Here is the question. At which share of S replaced by Te does the lattice parameter a of MoSeS (single layer) reach 3.3307 Å, within 0.0090 Å? We answer it with PBEsol calculations in VASP. Nothing between the listed points is computed. The available settings are 0, 25, 50, 75 and 100 %.

At 50 %, the first run gives 3.2736 Å.

That is too low. One run does not tell us which way to go, so we try 75 %. It gives 3.3297 Å. This meets the target 3.3307 Å within the tolerance. No more runs are needed.